At which strain along [0001] under uniaxial stress does the maximum zone-centre phonon frequency without LO shift of CrSi2 (P6_422) reach 502 cm⁻¹, within 2 cm⁻¹? This is determined by calculations with r2SCAN in VASP. No settings other than -2.4, -1.2, 0, +1.2 and +2.4 % were considered in the calculations.

The search is started at +1.2 %, where 483 cm⁻¹ is obtained. The result lies below the target. To find the direction, a second run is performed at 0 %, which yields 491 cm⁻¹. The target is estimated at about -1.6 % by a straight line through the two latest runs. The nearest setting that can be used is -1.2 %, and it gives 501 cm⁻¹. The target 502 cm⁻¹ is thereby reached within the tolerance, and no further runs were made.